### Screening crystals that contain selenium by Young's modulus

We search 13 crystals that contain selenium for one with a Young's modulus of 74.0 GPa, within 1.0 GPa. Each candidate is calculated in turn with Stillinger-Weber in LAMMPS.

For each candidate the mean nearest-neighbour distance is already known from earlier calculations:

```
candidate	structure	mean nearest-neighbour distance (Å)
Zn2Cd2Te3Se	P3m1	2.629
Zn3Cd8HgSe10S2	P1	2.516
CdHg3TeSeS2	Amm2	2.584
ZnCd2Te2Se	Imm2	2.652
Cd2Hg3Se2S3	R3m	2.556
Zn3CdSe2S2	R3m	2.404
ZnCdHg2SeS3	Pmm2	2.460
Zn3Cd3Te2Se2S2	Pc	2.484
Zn3Hg3TeSe5	P31m	2.519
Zn3TeSeS	Imm2	2.457
Zn4CdTeSe4	Imm2	2.500
Hg4Te3Se	P-43m	2.709
Zn3CdHg2Se3S3	Cm	2.465
```

In earlier results for crystals that contain selenium, a larger mean nearest-neighbour distance usually came with a lower Young's modulus. The search makes use of this.

Our first choice is Zn3CdSe2S2, with a result of 87.0 GPa. Since the value is too high, we move to Zn3Cd3Te2Se2S2, which has a larger mean nearest-neighbour distance (2.484 Å). The result is 79.9 GPa. A straight line through the last two points reaches the target at a mean nearest-neighbour distance near 2.550 Å. The best match left is Cd2Hg3Se2S3, with a mean nearest-neighbour distance of 2.556 Å, which gives 70.6 GPa. Linear estimation from the last two results points to a mean nearest-neighbour distance of about 2.530 Å. Next is Zn3Hg3TeSe5, closest at 2.519 Å, giving 63.1 GPa. This goes against the rule of thumb, since Zn3Hg3TeSe5 moved away from the target. The mean nearest-neighbour distance is clearly not the only factor, and the search goes on. We need a higher value, so we choose Zn4CdTeSe4 with its smaller mean nearest-neighbour distance of 2.500 Å. It gives 73.5 GPa. This is the crystal we were after, which ends the search after five runs.